### Target density of Cd4Te3Se (Cm): scan over share of Cd replaced by Hg

Calculations with PBE in VASP were run for Cd4Te3Se (Cm) to find the share of Cd replaced by Hg giving a density of 6.24 g/cm³, within 0.10 g/cm³. Runs were limited to 0, 25, 50, 75 and 100 %, and the answer was sought among these settings only.

The search began with a run at 25 % and a result of 5.96 g/cm³. The value was below the target. Since a single run gave no direction, we tried 50 % next, which gave 6.45 g/cm³. The results for 25 % and 50 % lay on opposite sides of 6.24 g/cm³, and these two settings are next to each other in the list, so no further setting was left to try. Neither result was within the tolerance. The closest was 50 %, giving 6.45 g/cm³, and a straight-line estimate between them came to about 39 %.